This section identifies which of 9 selenium-doped crystals reaches a change in volume per atom of 0.422 % to within 0.100 %. Each candidate is calculated in turn with MACE-MPA-0 in MACE. Values of distance to the site's neighbours for all candidates, known from earlier calculations, are collected in the table below.

| candidate | crystal structure | defect | mean distance to neighbours (Å) |
|---|---|---|---|
| BaRuO3 | R-3m | Se-doped, cell of 30 atoms | 2.38 |
| In2O3 | R-3c | Se-doped, cell of 40 atoms | 2.51 |
| CdGeP2 | I-42d | Se-doped, cell of 32 atoms | 2.45 |
| AlGaInAs3 | P3m1 | Se-doped, cell of 24 atoms | 2.68 |
| Pb2TeS | R-3m | Se-doped, −1.5% biaxial strain in the (0001) plane, cell of 28 atoms | 3.10 |
| AlN | wurtzite | Se-doped, +0.75% biaxial strain in the (0001) plane, cell of 36 atoms | 2.30 |
| Sc2Ge2O7 | C2/m | Se-doped, cell of 33 atoms | 2.27 |
| Cs2LiCl3 | Cmcm | Se-doped, cell of 24 atoms | 2.56 |
| Sr2H3I | P-3m1 | Se-doped, cell of 24 atoms | 3.71 |

The choice of candidates follows a trend from earlier results for selenium-doped crystals: a larger distance to the site's neighbours mostly comes with a smaller change in volume per atom. The calculation begins with Se-doped BaRuO3 and yields 5.635 %. The value is too high. We therefore turn to Se-doped Sr2H3I, whose distance to the site's neighbours is larger at 3.71 Å, and obtain -1.408 %. This is below the target, so a crystal with a smaller distance to the site's neighbours is next: Se-doped Pb2TeS, with 3.10 Å. It gives 0.400 %. The search is thus complete after three runs, with this crystal as the result.